This memo tracks a search on SnS (Pnma). The biaxial strain in the (001) plane is varied until the band gap is 1.24 eV within 0.02 eV. All runs use HSE06 in the unnamed plane-wave code. We can run at -3, -1.5, 0, +1.5 and +3 % and at no other setting.

We begin at 0 % and get 1.35 eV. Too high. The direction is not yet known. A probe at +3 % gives 1.54 eV. A straight line through the last two runs reaches the target at about -1.7 %. The nearest available setting is -1.5 %. It gives 1.25 eV. The target was 1.24 eV. This result is within the tolerance, so the search stops.